# Tuning the lattice parameter b of CdSe (wurtzite) through the share of Se replaced by Te

The question is at which share of Se replaced by Te the lattice parameter b of CdSe (wurtzite) reaches 7.459 Å, within 0.020 Å. It is answered by PBEsol calculations in VASP 6.6.1. Runs may be carried out at 0, 25, 50, 75 and 100 %, and at no other settings.

The search is started at 25 %, where 7.570 Å results.

Too high a value is found, but one run does not show the direction. A second run at 75 % gives 7.812 Å.

The linear estimate from the last two runs is about 2 %. At 0 %, the closest setting available, 7.458 Å is obtained.

With this, the target of 7.459 Å is met within the tolerance, and the search is ended.